**Determination of the share of Si replaced by Ge at which SiO2 (P6_322) attains a target lattice parameter c**

The question addressed was at which share of Si replaced by Ge the lattice parameter c of SiO2 (P6_322) attains 8.71 Å, within 0.03 Å. It was answered by PBE calculations performed with CP2K. Only the settings 0, 25, 50, 75 and 100 % can be used for the runs.

The first run, at 25 %, gave 8.79 Å. The first value lies above the target. To establish which way to proceed, a second run was carried out at 75 %. The result was 9.13 Å. The value moved away from the target with the last step. A run at 0 %, on the opposite side, gave 8.62 Å. No setting reaches the target within the tolerance. The target of 8.71 Å lies between the results for the neighbouring settings 0 % and 25 %, but neither result is close enough. The closest is obtained with 25 %, at 8.79 Å. A straight line between the two results reaches the target at about 13 %.